We search 10 crystals of space group P3m1 for a crystal with a formation energy of −0.614 eV/atom, accepting deviations up to 0.040 eV/atom. Each candidate is calculated separately with vdW-DF-cx in SIESTA 5.4.2. For every candidate the mean atomic mass is known in advance, and it is given in the table below.

<table>
<tr><th>candidate</th><th>mean atomic mass (u)</th></tr>
<tr><td>Zn6Se5S</td><td>68.3</td></tr>
<tr><td>GePb4C3</td><td>117.2</td></tr>
<tr><td>In3SbAs2</td><td>102.7</td></tr>
<tr><td>TaWSi</td><td>131.0</td></tr>
<tr><td>GaAl3N4</td><td>25.8</td></tr>
<tr><td>Sc2Ge2Te5</td><td>97.0</td></tr>
<tr><td>ScInSiS</td><td>55.0</td></tr>
<tr><td>BiSbTe</td><td>152.8</td></tr>
<tr><td>FePb2TeSe2</td><td>126.0</td></tr>
<tr><td>Ga2InBi2Sb</td><td>132.3</td></tr>
</table>

The choice of candidate follows a trend seen in earlier results for crystals of space group P3m1: where the mean atomic mass is higher, the formation energy is mostly higher as well. The first candidate is ScInSiS, for which the formation energy comes out as −0.669 eV/atom. This is too low, so the next candidate should have a higher mean atomic mass. We choose Zn6Se5S, whose mean atomic mass is 68.3 u, and obtain −0.632 eV/atom. The crystal therefore matches the target within the tolerance and is the one the search was looking for.